At what pressure does Sr2HfPbO6 (Fm-3m) attain a lattice parameter a of 8.3290 Å, to within 0.0040 Å? Calculations with r2SCAN in VASP are used to answer this. Calculations are available only at the following settings: 0, 1.5, 3 and 4.5 GPa.

The first run, at 3 GPa, gives 8.2794 Å.

So far the value is too low. It is known that pressure usually shortens the lattice parameters. The search therefore moves to 1.5 GPa, and the result is 8.3046 Å.

A linear estimate from the last two runs places the target near 0.0 GPa. The closest setting available is 0 GPa, which yields 8.3308 Å.

The result lies within the tolerance, so the search is concluded.